Calculations with HSE06@PBE, run in GPAW 26.7.0, can tell us at which biaxial strain in the (11-20) plane the band gap of LaLuAl2O6 (P-3m1) comes to 5.15 eV, within a tolerance of 0.01 eV. The atomic positions and cell shapes come from an earlier relaxation with r2SCAN, a different method from the one used for the values themselves. The calculations can only be carried out at a fixed set of settings, namely 0, +0.75, +1.5 and +2.25 %.

We begin at +2.25 %, which gives 5.06 eV.

The first run already used a setting at one end of the available range, and its result came out too low. That leaves only settings on one side to try, so the next run uses +1.5 %. It gives 5.11 eV.

Drawing a straight line through the two most recent results points to about +0.90 %. We take the closest setting, +0.75 %, and get 5.15 eV.

This result is within the tolerance, which brings the search to an end.

For reference, all the runs mentioned so far are collected here in the order they were made.

```json
[
  {"strain (%)": 2.25, "band gap (eV)": 5.06},
  {"strain (%)": 1.5, "band gap (eV)": 5.11},
  {"strain (%)": 0.75, "band gap (eV)": 5.15}
]
```